For HfVO4 (P4/mmm), the pressure giving a lattice parameter c of 4.9323 Å, within 0.0040 Å, was sought. The runs used CHGNet 0.3.0 in the chgnet package. Runs were available for 0, 3, 6, 9 and 12 GPa, and only for these.

The search began at 12 GPa, which gave 4.8785 Å. The value so far was too low. Because pressure usually shortens the lattice parameters, the next run used 6 GPa, which gave 4.9103 Å. The straight line through the last two points crossed the target at about 1.8 GPa. At 3 GPa, the nearest setting, the result was 4.9309 Å. This was within the tolerance, and the search ended after three runs.